The target is an elastic constant C12 of 56.15 GPa, within 0.70 GPa, among 10 crystals with the wurtzite structure. Each candidate is calculated separately with PET-MAD-S 1.6 in UPET. For each candidate, the mean nearest-neighbour distance is known from earlier calculations:

```
candidate  mean nearest-neighbour distance (Å)
CdS                                      2.541
AlP                                      2.371
BeTe                                     2.452
MgO                                      1.972
InAs                                     2.642
HgS                                      2.568
AlAs                                     2.458
GeSn                                     2.661
ZnS                                      2.334
SiGe                                     2.402
```

The choice is guided by earlier results for crystals with the wurtzite structure: where the mean nearest-neighbour distance is larger, values of elastic constant C12 are mostly lower. The first result, for BeTe, is 32.72 GPa. That is too low, so a crystal with a smaller mean nearest-neighbour distance comes next: ZnS, with 2.334 Å. It gives 56.36 GPa. That meets the target of 56.15 GPa, and the search stops after two runs.